Minimum direct gap across crystals that contain aluminium: finding a crystal with a set value

The task is to find, among 12 crystals that contain aluminium, a crystal whose minimum direct gap is 0.671 eV within 0.060 eV. Each candidate is computed in turn with SCAN in GPAW.

For each candidate, the formation energy from earlier calculations is listed here.

| candidate | structure | formation energy (eV/atom) |
|---|---|---|
| Al3As2P | I-4m2 | -0.651 |
| Al2SbAs | P3m1 | -0.365 |
| Al3BSb2As2 | Pmm2 | -0.093 |
| Al2GaInP4 | Cm | -0.570 |
| Al2GaInSb4 | Cm | -0.193 |
| Al2SbAs | P-4m2 | -0.379 |
| AlGa2AsP2 | P3m1 | -0.503 |
| LiAlGe | half-Heusler | -0.332 |
| AlP | zinc blende | -0.762 |
| Al3InSb2As2 | Pmm2 | -0.333 |
| AlGa5As4P2 | Pmm2 | -0.433 |
| AlGa4As5 | I-4 | -0.425 |

To guide the choice, we use a trend from earlier results for crystals that contain aluminium: those with a higher formation energy mostly have a smaller minimum direct gap. Starting with Al2SbAs (P3m1), the calculation gives a minimum direct gap of 0.737 eV. To bring the result down, the search picks a crystal with a higher formation energy: Al3InSb2As2 (-0.333 eV/atom). It gives 0.698 eV. That result matches the target of 0.671 eV, and the search stops after two runs.